### Which strain along a shortest lattice vector under uniaxial stress gives Bi3SbTe6 (single layer) the electron affinity we want

The question here is at which strain along a shortest lattice vector under uniaxial stress the electron affinity of Bi3SbTe6 (single layer) reaches 4.061 eV, within 0.010 eV. We answer it with revPBE+D3(BJ) calculations in SIESTA. The crystal structures had been relaxed with PBE before these calculations. Only a fixed set of settings is available for runs, namely -2.4, -1.2, 0, +1.2 and +2.4 %.

The first result, at 0 %, is 4.171 eV. The value is too high, but one run does not show the direction. We try -2.4 % next and get 4.064 eV. That meets the target: at -2.4 % we get 4.064 eV, close enough to 4.061 eV. It took two runs in total.